Screening crystals of space group R-3m for a target transverse speed of sound

The question is which of 11 crystals of space group R-3m has a transverse speed of sound of 4.027 km/s, within 0.100 km/s. The transverse speed of sound is calculated for one candidate at a time, with r2SCAN in VASP. For each candidate, earlier calculations provide the volume per atom. The table collects these values.

| candidate | volume per atom (Å³) |
|---|---|
| MnPt | 15.14 |
| CoPdO2 | 10.27 |
| CdSnAs2 | 22.82 |
| Y3GaN4 | 13.32 |
| Al3GaH12 | 11.55 |
| AuSn | 22.81 |
| CaGe2 | 23.45 |
| NbPt | 16.38 |
| Sc3AlN4 | 10.66 |
| AlPt | 14.79 |
| MgCd | 21.67 |

For crystals of space group R-3m, earlier results link volume per atom and transverse speed of sound. When the volume per atom is larger, the transverse speed of sound is mostly lower. This guides the search.

The first candidate is MnPt. Its transverse speed of sound comes out at 2.055 km/s.

This is below the target. A smaller volume per atom should help. Sc3AlN4 has a volume per atom of 10.66 Å³, and its result is 6.102 km/s.

A linear estimate suggests a volume per atom of about 12.96 Å³. No remaining candidate is closer to this than Y3GaN4, at 13.32 Å³. The calculation gives 3.349 km/s.

By a straight line through the last two results, the target lies near a volume per atom of 12.66 Å³. We take Al3GaH12, whose volume per atom of 11.55 Å³ is closest among those left. It gives 4.818 km/s.

The closest result of the search was 3.349 km/s, found for Y3GaN4. By the guiding rule and the values obtained, the wanted volume per atom lies between 11.55 Å³ and 13.32 Å³. None of the untried candidates reaches that range. The search ends at this point.